Among 14 bismuth-doped crystals, we look for a change in volume per atom of 0.722 % with a tolerance of 0.100 %. The change in volume per atom of each candidate is calculated with PBEsol in the unnamed code, one at a time. The following table gives the distance to the site's neighbours of the candidates, taken from earlier calculations.

| candidate | crystal structure | defect | mean distance to neighbours (Å) |
|---|---|---|---|
| Zr4HfN4 | I4/m | Bi-doped, cell of 36 atoms | 2.46 |
| Cu2HgSnTe4 | I-42m | Bi-doped, cell of 32 atoms | 2.96 |
| Cu | fcc | Bi-doped, cell of 27 atoms | 2.65 |
| W | bcc | Bi-doped, cell of 32 atoms | 2.82 |
| FeNi3 | Cu3Au type | Bi-doped, cell of 32 atoms | 2.62 |
| VSiC2 | P3m1 | Bi-doped, cell of 48 atoms | 2.31 |
| WSi2 | I4/mmm | Bi-doped, cell of 48 atoms | 2.74 |
| UOs2Si2 | I4/mmm | Bi-doped, cell of 40 atoms | 2.63 |
| Mg2Si | antifluorite | Bi-doped, cell of 48 atoms | 2.94 |
| Nb2C | CdI2 type | Bi-doped, cell of 27 atoms | 2.54 |
| TaSi4C5 | P3m1 | Bi-doped, cell of 40 atoms | 2.39 |
| Au5Sn | R32 | Bi-doped, cell of 24 atoms | 3.00 |
| FeCo | CsCl type | Bi-doped, cell of 32 atoms | 2.56 |
| In | I4/mmm | Bi-doped, cell of 32 atoms | 3.36 |

Earlier results for bismuth-doped crystals show that those with a larger distance to the site's neighbours mostly have a smaller change in volume per atom. This rule guides the choice of the next candidate.

The first candidate is Bi-doped Zr4HfN4. Its change in volume per atom comes out as 1.623 %.

The value exceeds the target, so a crystal with a larger distance to the site's neighbours comes next. For Bi-doped Cu, with 2.65 Å, the result is 5.156 %.

Bi-doped Cu gives a result further from the target, although the rule of thumb suggested otherwise. Other factors besides the distance to the site's neighbours play a role. The search continues. To lower the result, we choose a larger distance to the site's neighbours. The candidate Bi-doped In (3.36 Å) gives 0.753 %.

This result is within the tolerance, so this is the crystal being sought.